### Which thickness of a film with (001) faces gives Sr3SiO (Pnma) the mean nearest-neighbour distance we want

Using PBEsol in the unnamed code, we look for the thickness of a film with (001) faces at which Sr3SiO (Pnma) reaches a mean nearest-neighbour distance of 2.612 Å, allowing 0.003 Å either way. Only a fixed set of settings is available for runs, namely 3.5, 7, 10.6 and 14.1 Å.

Our first run is at 3.5 Å, with a result of 2.555 Å. The first run already used the setting at one end of the range, and the result came out too low. That leaves only the settings on one side, so the next run uses 10.6 Å, which gives 2.611 Å. That lands within the tolerance, so we are done after two runs.